Searching among tin-doped crystals for a target substitution energy

Among 10 tin-doped crystals, the aim is to find one with a substitution energy of 4.40 eV, within 0.10 eV, calculating one candidate at a time with SevenNet-l3i5 in SevenNet.

For each candidate, the distance to the site's neighbours is already known from earlier calculations and is given in the following table.

```
candidate     crystal structure                                                                defect  mean distance to neighbours (Å)
Y2Sc2InN5                   R3m                                            Sn-doped, cell of 40 atoms                           2.2857
Al3Ga2InN6                 P3m1                                            Sn-doped, cell of 36 atoms                           2.1124
GeSe2                     I-42d                                            Sn-doped, cell of 48 atoms                           2.9322
GaS                           –                                     Sn-doped, sheet, cell of 36 atoms                           2.5369
Sc2AlInN4                  P2/m                                            Sn-doped, cell of 32 atoms                           2.2655
YScAlInO6                    R3                                            Sn-doped, cell of 40 atoms                           2.0950
GaInP2                   Pmn2_1  Sn-doped, −2.25% biaxial strain in the (001) plane, cell of 32 atoms                           2.5320
Al4CuRh                    I422                                            Sn-doped, cell of 24 atoms                           3.0433
In2Bi2Sb2Te9                  –                                     Sn-doped, sheet, cell of 30 atoms                           3.1665
InAlN2                    I-42d                                            Sn-doped, cell of 32 atoms                           2.1736
```

Within tin-doped crystals, earlier results show that the substitution energy is mostly lower where the distance to the site's neighbours is larger. This tendency guides the selection.

First, Sn-doped Al4CuRh is calculated, giving a substitution energy of 0.59 eV. Next comes Sn-doped YScAlInO6, chosen for its smaller distance to the site's neighbours of 2.0950 Å because the last result was too low, and it yields 4.41 eV. The tolerance is satisfied, which identifies this crystal as the one the search was looking for.